Selection of a crystal with a target elastic constant C11 from crystals of space group P-3m1

The question is which of 9 crystals of space group P-3m1 has an elastic constant C11 of 79 GPa, within 10 GPa. Candidates were calculated one after another with MACE-MPA-0 using MACE 0.3.16. Earlier calculations have provided the mean nearest-neighbour distance for each candidate. These values are given below.

| candidate | mean nearest-neighbour distance (Å) |
|---|---|
| Sc5InN6 | 2.2622 |
| Zr8Al2C3N3 | 2.3784 |
| Rb3I2Br | 3.6219 |
| Sc2InN3 | 2.2774 |
| BaNa2S2 | 2.9150 |
| Al8InPb3 | 2.8846 |
| AlGa3Au4O8 | 2.0381 |
| In3Au2 | 2.8662 |
| VCrMo2N4 | 2.1000 |

In the search, use was made of the tendency, seen in earlier results for crystals of space group P-3m1, of a larger mean nearest-neighbour distance to go mostly with a lower elastic constant C11. For Rb3I2Br, the first candidate, the calculation gave 16 GPa. As the value fell short of the target, Al8InPb3, whose mean nearest-neighbour distance is smaller at 2.8846 Å, was calculated next and gave 52 GPa. By a linear estimate from the two latest results, the target corresponds to a mean nearest-neighbour distance of about 2.3316 Å. The closest remaining candidate, Zr8Al2C3N3 at 2.3784 Å, yielded 325 GPa. The two most recent results, joined by a straight line, point to a mean nearest-neighbour distance of roughly 2.8345 Å. In3Au2, with 2.8662 Å, is the nearest remaining candidate, and its calculation gave 65 GPa. The search was concluded without a match. On the basis of the results obtained and the rule by which the search was guided, the sought crystal would be expected to have a mean nearest-neighbour distance between 2.3784 Å and 2.8662 Å, but none of the remaining untried candidates falls in that range. The closest value found was that of In3Au2, at 65 GPa.